### Finding the pressure at which CaC2 (I4/mmm) reaches a chosen lattice parameter c

This part asks at which pressure the lattice parameter c of CaC2 (I4/mmm) comes to 6.197 Å, with a tolerance of 0.010 Å. To answer this, calculations were run with SCAN in GPAW. No settings other than 0, 5, 10 and 15 GPa can be used in the calculations.

Starting at 0 GPa, the calculated value is 6.386 Å. The current result is too high. From physics it is known that pressure usually shortens the lattice parameters. Following this, the next run used 10 GPa and gave 6.227 Å.

The last step went the right way but not far enough, so the next run goes further, to 15 GPa. This gives 6.164 Å. In the end, no setting meets the tolerance. The target of 6.197 Å is bracketed by the neighbouring settings 10 GPa and 15 GPa, of which 10 GPa is closer, giving 6.227 Å. If the result changes linearly between them, the target would be reached at about 12.4 GPa.

The following table gathers every run from this section, listed in the order they were made.

| pressure (GPa) | c (Å) |
|---|---|
| 0 | 6.386 |
| 10 | 6.227 |
| 15 | 6.164 |